Finding a crystal with a set Debye temperature among crystals of four elements

Among 13 crystals of four elements, we look for one with a Debye temperature of 364.43 K, to within 20.00 K. Calculations use PET-OMat-S in UPET 0.3.1, one candidate per run. The table below lists the volume per atom for each candidate, taken from earlier calculations.

```
candidate            volume per atom (Å³)
Ba3Sr3Zn2N6 (P-6)                   21.35
HfTiCN (Pm)                         11.11
ZrHf3CN3 (R3m)                      12.02
TaNbCrN3 (P3m1)                     10.15
Li4SiGeSe6 (Cm)                     24.05
Al4Co2CuRu (I4/mmm)                 12.49
CrMoTe2C2 (P2/m)                    16.69
Nb2Co2CuAg (Pmna)                   14.45
PdPt3Si2Ge2 (Pm)                    16.04
Li12MoTeN8 (P-4m2)                  10.15
AlGa4Sb2As3 (R3m)                   26.34
HfTi2V2Si3 (Pmmm)                   14.89
InCuTeS (Cc)                        26.05
```

The choice is guided by earlier results for crystals of four elements, where a larger volume per atom mostly went along with a lower Debye temperature.

For HfTiCN, the first crystal calculated, the Debye temperature is 608.39 K. The value is above the target. A larger volume per atom is therefore sought, and Ba3Sr3Zn2N6 (21.35 Å³) is calculated next, giving 282.49 K. The result is below the target, which points to a crystal with a smaller volume per atom. For CrMoTe2C2, with a volume per atom of 16.69 Å³, the value obtained is 371.58 K. This is the crystal we were looking for, so the search ends here.